# A worked example: biaxial strain in the (0001) plane and the band gap of WS2 (P6_3/mmc)

Our question: at what biaxial strain in the (0001) plane does the band gap of WS2 (P6_3/mmc) reach 1.054 eV, within 0.020 eV? We answer it with optB88-vdW calculations in SIESTA 5.4.2. The available settings are -1.5, 0, +1.5 and +3 %. No values in between can be computed here.

Our starting point is 0 %. There the value is 1.005 eV. The result lies below the target. One run gives no direction, so we test +1.5 %. That gives 0.855 eV. The value moved away from the target. We reverse and run at -1.5 %. This gives 1.056 eV. This is within the tolerance, and the search ends. In total we made three runs.